Which pressure gives Ta4PtSnC4 (P3m1) a lattice parameter c of 14.3365 Å, to within 0.0080 Å? This is determined by calculations with LAK in VASP 6.6.1. Calculations are limited to 0, 1.5, 3 and 4.5 GPa.

Starting at 0 GPa gives 14.4595 Å.

The result so far is too high, and pressure usually shortens the lattice parameters. This points to 1.5 GPa. Result: 14.3972 Å.

The last two results, joined by a straight line, reach the target at about 3.0 GPa. At 3 GPa, the nearest available setting, the result is 14.3408 Å.

This is within the tolerance, and the search ends after three runs.

For reference, the runs described so far, in the order they were made:

```
pressure (GPa)    c (Å)
0               14.4595
1.5             14.3972
3               14.3408
```